Going through films with (100) faces that contain boron to match a surface energy

The goal is to find, among 12 films with (100) faces that contain boron, one with a surface energy of 2.104 J/m² to within 0.090 J/m². We compute the surface energy candidate by candidate, using PBE in Quantum ESPRESSO 7.5. The table below lists the mean nearest-neighbour distance of each candidate, known from earlier calculations.

\begin{tabular}{lrrr}
\hline
candidate & crystal structure & film & mean nearest-neighbour distance (Å) \\
\hline
B3AsN2(100) & C2/m & 16.2 Å & 1.59 \\
Nb3B2(100) & P4/mbm & 12.4 Å & 2.18 \\
MnCoB2(100) & Pmn2\_1 & 9.1 Å & 1.94 \\
NiPdB(100) & Pmn2\_1 & 4.6 Å & 1.97 \\
ScNbB2(100) & Pmn2\_1 & 7.9 Å & 2.06 \\
Sr2MgB2O6(100) & C2/m & 4.0 Å & 1.66 \\
LiGeBO4(100) & I-4 & 6.8 Å & 1.59 \\
FeCoB2(100) & Pmn2\_1 & 7.5 Å & 1.93 \\
Mo3B2(100) & P4/mbm & 12.0 Å & 2.14 \\
TiNbB2(100) & Pmn2\_1 & 7.7 Å & 2.05 \\
YNi2B2C(100) & I4/mmm & 3.5 Å & 1.81 \\
V3B2(100) & P4/mbm & 8.6 Å & 2.04 \\
\hline
\end{tabular}

Going by earlier results for films with (100) faces that contain boron, those whose mean nearest-neighbour distance is larger mostly have a surface energy that is higher. That steers the next pick.

First up is FeCoB2(100), at 2.991 J/m². That is too high, so a crystal with a smaller mean nearest-neighbour distance comes next: YNi2B2C(100), with a mean nearest-neighbour distance of 1.81 Å. It gives 2.066 J/m². So the search is over, since this crystal is the one being looked for.